We want the biaxial strain in the (0001) plane at which W4Mo (R-3m) has a maximum zone-centre phonon frequency without LO shift of 245.96 cm⁻¹, to within 0.70 cm⁻¹, and we find it with EAM calculations in LAMMPS. Only -1, 0, +1 and +2 % are available as settings for the runs.

The search opens at 0 %, with a result of 247.51 cm⁻¹.

It is too high so far, but one run alone cannot tell us which way to move. A second run at -1 % gives 244.19 cm⁻¹. Neither -1 % nor 0 % works. These neighbouring settings give results on either side of the target of 245.96 cm⁻¹, but both fall outside the tolerance. The best we can do is 0 %, which gives 247.51 cm⁻¹, while a straight line between the two results crosses the target at about -0.5 %.